**Screening crystals of space group P4/mmm by transverse speed of sound**

The search covers 13 crystals of space group P4/mmm. The goal is a transverse speed of sound within 0.1 km/s of 3.6 km/s, computed with MACE-MPA-0 in MACE 0.3.16 for one candidate after another. Earlier calculations give the mean nearest-neighbour distance of each candidate:

```
candidate   mean nearest-neighbour distance (Å)
CsMg4As2P                                2.8051
NiWSi2                                   2.5546
Y2Sc2O                                   2.5484
Sr2TaAlO6                                2.1070
TaCo2Ir                                  2.6478
MnGe3TeSe3                               2.8376
TiTaCN                                   2.1760
Cr5Mo3                                   2.5739
Sr2VAsO6                                 2.1186
Mn2ZnFeC                                 2.0741
NbWMo2                                   2.7746
FeNiO2                                   2.1549
Sr2ZrNbO6                                2.2254
```

Among crystals of space group P4/mmm, a larger mean nearest-neighbour distance has mostly gone with a lower transverse speed of sound in earlier results, and the search uses this.

1. The search starts with TaCo2Ir, which yields 3.1 km/s.
2. This is too low, so the next candidate has a smaller mean nearest-neighbour distance: NiWSi2, at 2.5546 Å. It gives 2.5 km/s.
3. The result for NiWSi2 moved away from the target, against the rule of thumb, so the mean nearest-neighbour distance is not all that counts. The search continues. To raise the value, the next choice has a smaller mean nearest-neighbour distance: Mn2ZnFeC, with 2.0741 Å, giving 3.5 km/s.

That matches the target of 3.6 km/s, and the search among the crystals stops here.